Take 10 crystals of space group P4mm. We look for a formation energy of −0.333 eV/atom, with a tolerance of 0.040 eV/atom. We calculate one crystal after another with optB88-vdW in CP2K. The table below lists the volume per atom for each candidate. These values come from earlier calculations.

| candidate | volume per atom (Å³) |
|---|---|
| YTaCu2Si4 | 16.21 |
| IrRuSiGe | 14.15 |
| ZnGeS2 | 21.80 |
| Cd4TeSe2S | 25.11 |
| YVCu2Si4 | 15.56 |
| YHfCu2Si4 | 16.87 |
| CsKHCl | 33.02 |
| Ca2CdSnCl8 | 28.04 |
| Cd4TeSeS2 | 25.27 |
| YNbCu2Si4 | 16.26 |

Earlier results give us a hint for crystals of space group P4mm. Those with a larger volume per atom mostly have a lower formation energy. We let this guide the choice. We start with Cd4TeSe2S. The result is −0.476 eV/atom. We fell short. So we pick ZnGeS2, which has a smaller volume per atom of 21.80 Å³. The result is −0.312 eV/atom. This meets −0.333 eV/atom within the tolerance. So the search has found its crystal.